To find which of 10 gallium-doped crystals comes within 0.1 eV of a substitution energy of 3.3 eV, I ran PBEsol in the unnamed plane-wave code for one candidate at a time.

Below is the change in volume per atom of each candidate, taken from earlier calculations.

| candidate | crystal structure | defect | change in volume (%) |
|---|---|---|---|
| Y2C3N6 | C2/m | Ga-doped, cell of 33 atoms | 2.072 |
| Al5In2Sb6As | Cm | Ga-doped, cell of 28 atoms | -0.139 |
| CdSnP2 | I-42d | Ga-doped, cell of 32 atoms | -0.581 |
| Ti10Si3Ge3 | P-62m | Ga-doped, cell of 32 atoms | 0.525 |
| LiAlO2 | P4_12_12 | Ga-doped, cell of 32 atoms | 0.881 |
| Zn2Ni2SbAs | P4mm | Ga-doped, cell of 24 atoms | -0.368 |
| WSiGe | Amm2 | Ga-doped, cell of 24 atoms | -0.078 |
| NiCu2SnSe4 | I-4 | Ga-doped, cell of 32 atoms | -1.567 |
| Pd2Ge | P-62m | Ga-doped, cell of 27 atoms | 0.040 |
| Mg3Zn3SeS5 | P3m1 | Ga-doped, cell of 48 atoms | 0.893 |

Earlier results for gallium-doped crystals show that those with a larger change in volume per atom mostly have a higher substitution energy. I used this to choose the candidates.

1. The search begins with Ga-doped Ti10Si3Ge3, whose substitution energy is 0.9 eV.
2. Too low. I moved to a larger change in volume per atom with Ga-doped Y2C3N6 (2.072 %), which gives 3.4 eV.

So this crystal is the one that was wanted, and no further candidates need to be checked.